**Searching crystals that contain germanium for a crystal with the maximum atomic spin moment I need**

Here 9 crystals that contain germanium are screened for a maximum atomic spin moment of 1.09 μB, with a tolerance of 0.07 μB, by calculating one candidate after the other with PBEsol+SOC in VASP. The crystal structures were relaxed beforehand with PBEsol.

The candidates and their densities of states near the Fermi level, as obtained in earlier calculations, are as follows:

```
candidate,structure,DOS within 0.2 eV of the Fermi level (states/eV per atom)
Mn3Ge2Pb,P6/mmm,0.48
MnNiGe,P6_3/mmc,0.67
Mn3CdGe2,P6/mmm,0.68
MnCoGe,P6_3/mmc,0.79
MnCrGe,P6_3/mmc,1.32
TiCoGe,P-62m,0.82
CrNiGe,P6_3/mmc,0.78
Mn3Ge,Pm-3n,1.50
FeGe,P6/mmm,0.81
```

For crystals that contain germanium, earlier results show that the maximum atomic spin moment is mostly smaller where the density of states near the Fermi level is higher, so the search follows that trend.

First up is MnCoGe, with a result of 2.49 μB. That is too high, so the next candidate should have a density of states near the Fermi level that is higher: MnCrGe, with 1.32 states/eV per atom. It gives 1.08 μB. This is the one we were after, which ends the search after two runs.